**A scan over the biaxial strain in the (0001) plane to reach a wanted mean nearest-neighbour distance for Mo2Se3S (P-6m2)**

Our aim is a mean nearest-neighbour distance of 2.488 Å for Mo2Se3S (P-6m2), within 0.001 Å. The setting to vary is the biaxial strain in the (0001) plane, and each run is a PET-MAD-S 1.6+D3(BJ) calculation in UPET. Runs can be done at -1.5, -0.75, 0, +0.75 and +1.5 %, but not at any setting in between or beyond.

The first run, at 0 %, gives 2.486 Å. So far the value is too low. Since stretching a crystal usually moves its atoms apart, the next setting to try is +1.5 %, which gives 2.498 Å.

Since the results at 0 % and +1.5 % bracket the target, we try +0.75 %, which lies between them, and get 2.492 Å. Between 0 % and +0.75 %, two neighbouring settings, the result crosses the target of 2.488 Å, yet neither result is close enough to count. The best we can offer is 0 %, which gives 2.486 Å. Linear interpolation places the target near +0.25 %.

The table below lists every run described above, in the order in which they were made.

```json
[
  {"strain (%)": 0, "mean nearest-neighbour distance (Å)": 2.486},
  {"strain (%)": 1.5, "mean nearest-neighbour distance (Å)": 2.498},
  {"strain (%)": 0.75, "mean nearest-neighbour distance (Å)": 2.492}
]
```